## Screening crystals of four elements by volume per atom

Our aim is a crystal with a volume per atom of 14.494 Å³, within 0.200 Å³, among 10 crystals of four elements. We calculate candidates one after the other with CHGNet 0.3.0 in the chgnet package. The table below lists the mean atomic mass of each candidate, which is already known.

| candidate | structure | mean atomic mass (u) |
|---|---|---|
| Co2NiRhP2 | P-62m | 57 |
| Sr4MgHf3O10 | I-4m2 | 59 |
| Ba2MgTeO6 | Fm-3m | 52 |
| LaLu2FeO6 | Amm2 | 64 |
| Ti4CrMoN6 | C2/m | 35 |
| BaSrZnO3 | Imm2 | 56 |
| Al3CoCuRu | Amm2 | 51 |
| Na2CoSnO4 | C2/m | 36 |
| Ba2ZrVS6 | P-3m1 | 61 |
| KLaZr2O6 | Pmma | 46 |

For crystals of four elements, earlier results show that the volume per atom mostly rises with the mean atomic mass, with a higher mean atomic mass giving a larger volume per atom. This steers the search. First we calculate Ti4CrMoN6 and obtain 9.578 Å³. Too low. We therefore turn to KLaZr2O6, whose mean atomic mass is higher at 46 u, and obtain 14.422 Å³. This is the crystal in question, and the search ends after two runs.